# Selection among crystals that contain copper by maximum zone-centre phonon frequency without LO shift

The task is to find, among 14 crystals that contain copper, one with a maximum zone-centre phonon frequency without LO shift of 621.0 cm⁻¹ ± 20.0 cm⁻¹. The candidates are calculated one after another with SevenNet-l3i5 in SevenNet 0.13.0.

The search is guided by the mean atomic mass, which is known for all candidates:

<table>
<tr><th>candidate</th><th>mean atomic mass (u)</th></tr>
<tr><td>Ni2Cu3AgSn2 (Pm)</td><td>81.7</td></tr>
<tr><td>Cu3Au (Cu3Au type)</td><td>96.9</td></tr>
<tr><td>Hf2InCuO6 (P4/mmm)</td><td>63.1</td></tr>
<tr><td>ZnCuO2 (R-3m)</td><td>40.2</td></tr>
<tr><td>AlIn3Cu4O8 (C2/m)</td><td>47.1</td></tr>
<tr><td>Al5Co2Cu3 (P4/mmm)</td><td>44.3</td></tr>
<tr><td>InCu2Ag (Pm)</td><td>87.4</td></tr>
<tr><td>Cu3Se2S (P3m1)</td><td>63.4</td></tr>
<tr><td>TiNbCu2 (P2/m)</td><td>67.0</td></tr>
<tr><td>Cu5PdSn2 (Pmm2)</td><td>82.7</td></tr>
<tr><td>Ba2CuTe3 (P-6)</td><td>120.2</td></tr>
<tr><td>Zr2CuPt (P4/mmm)</td><td>110.3</td></tr>
<tr><td>ZnCuAs (half-Heusler)</td><td>67.9</td></tr>
<tr><td>LiScCu2O4 (P4/mmm)</td><td>30.4</td></tr>
</table>

For crystals that contain copper, earlier results suggest that a higher mean atomic mass usually comes with a lower maximum zone-centre phonon frequency without LO shift, so the choice follows that trend.

The first candidate is ZnCuAs. Its maximum zone-centre phonon frequency without LO shift comes out as 148.6 cm⁻¹.

This is too low, so a crystal with a lower mean atomic mass is taken next: ZnCuO2, with 40.2 u. It gives 434.6 cm⁻¹.

The result is below the target. The next candidate should have a lower mean atomic mass, and LiScCu2O4 (mean atomic mass 30.4 u) gives 673.4 cm⁻¹.

The search ends here without a result. According to the results so far and the rule that guided the search, the mean atomic mass of the wanted crystal should lie in the interval from 30.4 u to 40.2 u. No untried candidate has a mean atomic mass in that interval. The closest value, 673.4 cm⁻¹, belongs to LiScCu2O4.